Minimum direct gap of TiO2 (anatase) as a function of uniaxial strain along x

The question here is at which uniaxial strain along x the minimum direct gap of TiO2 (anatase) reaches 2.42 eV, within 0.01 eV. We answer it with calculations using LDA in the unnamed code. Results can be looked up for the settings 0, +0.6, +1.2, +1.8, +2.4 and +3 %, but not for any intermediate setting.

A first calculation at 0 % yields 2.44 eV. The first run was made at an extreme setting, and the result was above the target. Only one side of the range is left to try. With +1.2 % the value is 2.40 eV. From a linear estimate based on the last two runs, the target should lie at about +0.60 %. Running at +0.6 %, the closest available setting, gives 2.42 eV. Since this is within the tolerance, the search is complete.